## Setting the lattice parameter a of Si (I4/mmm) through the share of Si replaced by C

We search for the share of Si replaced by C that brings the lattice parameter a of Si (I4/mmm) to 6.176 Å ± 0.100 Å. All runs use LDA in SIESTA 5.4.2. Runs are possible only at 0, 25, 75 and 100 %.

The first run, at 100 %, gives 4.358 Å. The starting setting was at the edge of the range, and its value is too low. So the search can only move one way. Next is 75 %, with a result of 4.914 Å.

From a straight line through the last two points, the target lies at about 18 %. The run at 25 % gives 6.111 Å. That is close enough to 6.176 Å. No further runs are needed.